### Search among crystals of three elements for a specified maximum zone-centre phonon frequency without LO shift

To find which of 12 crystals of three elements reaches a maximum zone-centre phonon frequency without LO shift of 267.29 cm⁻¹ (within 20.00 cm⁻¹), candidates were run one by one with PET-OMAD-S in UPET.

Below are the candidates with their mean nearest-neighbour distance, obtained in earlier calculations.

| candidate | mean nearest-neighbour distance (Å) |
|---|---|
| AlInTe2 (I4/mcm) | 2.8175 |
| Nb2CN (P4/mmm) | 2.2061 |
| Cd2SeS (P3m1) | 2.5526 |
| Ba5Se4S (Immm) | 3.2393 |
| BeCd5Se6 (P-3m1) | 2.7349 |
| TaMoN (I-4m2) | 2.1012 |
| KRh2P2 (I4/mmm) | 2.5288 |
| Si2Ge3Sn (Pmn2_1) | 2.4200 |
| AlInBi2 (R-3m) | 2.9780 |
| Cd2AsH (P4/mmm) | 2.3590 |
| CaCd2Sb2 (P-3m1) | 2.9261 |
| SrP2C (R-3m) | 2.0060 |

As earlier results for crystals of three elements show, a larger mean nearest-neighbour distance usually means a lower maximum zone-centre phonon frequency without LO shift. Candidates are chosen with this in mind.

Starting with TaMoN gives a maximum zone-centre phonon frequency without LO shift of 635.32 cm⁻¹.

Too high. Moving to a larger mean nearest-neighbour distance, the next candidate is Cd2SeS (2.5526 Å), which gives 261.11 cm⁻¹.

Since this crystal fits, the search stops after two runs.